The biaxial strain in the (0001) plane at which MgTiBi2O6 (R-3) attains a given density

At what biaxial strain in the (0001) plane does the density of MgTiBi2O6 (R-3) come to 7.43 g/cm³, within 0.01 g/cm³? This is settled by calculations with SevenNet-0 in SevenNet 0.13.0. No settings other than 0, +0.5, +1 and +1.5 % were accessible to the calculations.

The initial run at 0 % yields 7.60 g/cm³.
The value so far is too high. Since stretching a crystal usually lowers its density, the next setting is +1 %, which gives 7.48 g/cm³.
Drawn through the last two runs, a straight line meets the target at about +1.42 %. The next run is at +1.5 %, the nearest setting, and gives 7.43 g/cm³.
This meets the target: at +1.5 % the value is 7.43 g/cm³, after three runs in all.